The question here is which of 13 crystals of space group Cm has a band gap of 2.797 eV, to within 0.100 eV. I calculated the band gap of the candidates one after another with PBEsol+D3(BJ), using GPAW. All calculations start from structures that I relaxed previously with PBE+D3(BJ). For all candidates the mean atomic mass is available beforehand. I list it in the following table.

| candidate | mean atomic mass (u) |
|---|---|
| In6Te4SeS | 109.20 |
| Ga3In3Se4S2 | 77.80 |
| GaIn3Se4 | 91.26 |
| Mg2BrCl3 | 39.14 |
| Al2GaIn3Se4S2 | 70.68 |
| BiSbSe3 | 113.53 |
| InBiSb4Te9 | 130.62 |
| Cd3HgBr3Cl5 | 79.57 |
| CdBrCl | 75.92 |
| Al3Se2S | 45.16 |
| In6Se5S | 92.99 |
| In2Bi2Te3Se3 | 126.73 |
| GaIn3TeSe3 | 97.34 |

For crystals of space group Cm, previous results indicate that the band gap is mostly smaller when the mean atomic mass is higher. This guided my selection.

1. The first candidate was InBiSb4Te9, for which I obtained a band gap of 0.000 eV.
2. The result lies below the target, which calls for a lower mean atomic mass. I took CdBrCl, at 75.92 u, and its calculation gave 2.773 eV.

This matches the target of 2.797 eV within the tolerance, so the search ended here after two runs.